Calculations with PBE in GPAW 26.7.0 are used to find the strain along [111] under uniaxial stress that gives AlAs (zinc blende) a mean nearest-neighbour distance of 2.4581 Å, with a tolerance of 0.0020 Å. Runs are available at -3, -2, -1 and 0 % and at no intermediate or further settings.

The first run, at 0 %, gives 2.4837 Å.

So far the result is too high. From physics, stretching a crystal usually moves its atoms apart. Accordingly, -2 % was run next, and it gave 2.4583 Å. This is within the tolerance, so the search ends after two runs.